### Screening crystals of space group R3m for a target volume per atom

The search covers 14 crystals of space group R3m, looking for one with a volume per atom of 17.93 Å³, within 1.00 Å³. Each candidate is calculated separately with PBE in the unnamed plane-wave code. We already have the mean atomic mass of each crystal, as listed here.

<table>
<tr><th>candidate</th><th>mean atomic mass (u)</th></tr>
<tr><td>ZnCd3Se3S</td><td>84</td></tr>
<tr><td>Zr2F</td><td>67</td></tr>
<tr><td>CuCl</td><td>49</td></tr>
<tr><td>SiGe3</td><td>61</td></tr>
<tr><td>BAs2</td><td>54</td></tr>
<tr><td>Na3YbGeSe</td><td>66</td></tr>
<tr><td>Be2H3</td><td>4</td></tr>
<tr><td>Ga4AsN3</td><td>49</td></tr>
<tr><td>Li3GeN</td><td>21</td></tr>
<tr><td>KBr</td><td>60</td></tr>
<tr><td>SbSe5</td><td>86</td></tr>
<tr><td>W2S</td><td>133</td></tr>
<tr><td>Ge3SnTe4</td><td>106</td></tr>
<tr><td>Mg2GeN2</td><td>30</td></tr>
</table>

Among crystals of space group R3m, a higher mean atomic mass has mostly gone with a larger volume per atom in earlier results, and the search uses this to pick candidates. We begin with Ga4AsN3. Its volume per atom comes out as 14.29 Å³. The value falls short, which calls for a higher mean atomic mass. Next comes KBr, with 60 u, and it yields 51.49 Å³. Since the result is too high, the search turns to BAs2, whose mean atomic mass is lower at 54 u. Its result is 17.47 Å³. The value lies within the tolerance, which makes this crystal the answer to the search.